## Selection by maximum zone-centre phonon frequency without LO shift among crystals of space group P4/mmm

Calculations with PBEsol in Quantum ESPRESSO are used to identify, among 8 crystals of space group P4/mmm, a crystal with a maximum zone-centre phonon frequency without LO shift of 165.1 cm⁻¹, within 10.0 cm⁻¹. Candidates are taken one at a time. Known values of the mean atomic mass for all candidates are given in the table.

| candidate | mean atomic mass (u) |
|---|---|
| InAu2Pd | 153.79 |
| Zr2TiTaN4 | 58.41 |
| Ti2AlCu | 46.57 |
| NaAgF2 | 42.21 |
| AlPt | 111.03 |
| TaNbRu2 | 119.00 |
| ZrHfCN | 73.93 |
| BaSrF4 | 50.16 |

Previous results for crystals of space group P4/mmm show mean atomic mass and maximum zone-centre phonon frequency without LO shift varying in opposite directions in most cases, those with a higher mean atomic mass having a lower maximum zone-centre phonon frequency without LO shift. This was used to direct the search. The search begins with AlPt, which gives 229.2 cm⁻¹. The value exceeds the target. The next candidate therefore has a higher mean atomic mass: TaNbRu2, at 119.00 u, which gives 205.4 cm⁻¹. Since the result is too high, InAu2Pd is chosen next for its higher mean atomic mass of 153.79 u. Its calculated value is 164.6 cm⁻¹. This crystal is therefore the one sought.